Finding the biaxial strain in the (001) plane that gives Sc2SiGe (Amm2) a chosen Fermi velocity

The target is a Fermi velocity of 4.400 ×10⁵ m/s for Sc2SiGe (Amm2), within 0.005 ×10⁵ m/s, and the variable to adjust is the biaxial strain in the (001) plane. Each run was a calculation with PBE in CP2K 2026.2. It should be said that runs could only be carried out at -0.5, 0, +0.5 and +1 %, and no intermediate settings were considered.

The first run, at 0 %, gives 4.374 ×10⁵ m/s. As the value is too low and the right direction is not yet known, the next run was at +1 %. It gives 4.297 ×10⁵ m/s. A linear estimate from the last two runs puts the target at roughly -0.34 %, so the next run was at -0.5 %, the closest setting available. It gives 4.399 ×10⁵ m/s. The run at -0.5 % gives 4.399 ×10⁵ m/s, close enough to 4.400 ×10⁵ m/s, and the search stopped here after three runs.

All the calculations mentioned so far are collected in the table below, in chronological order.

```json
[
  {"strain (%)": 0, "mean Fermi velocity (×10⁵ m/s)": 4.374},
  {"strain (%)": 1, "mean Fermi velocity (×10⁵ m/s)": 4.297},
  {"strain (%)": -0.5, "mean Fermi velocity (×10⁵ m/s)": 4.399}
]
```